The aim is to find the biaxial strain in its plane at which WS2 (single layer) has a film height of 3.19 Å, within 0.01 Å. The runs use revPBE in Quantum ESPRESSO 7.5. Runs can be made at -2, -1, 0, +1 and +2 % only.

At 0 %, the first result is 3.15 Å. This falls short of the target. A second run is needed to find the direction. At −2 %, the value is 3.19 Å. This is within the tolerance, and the search ended.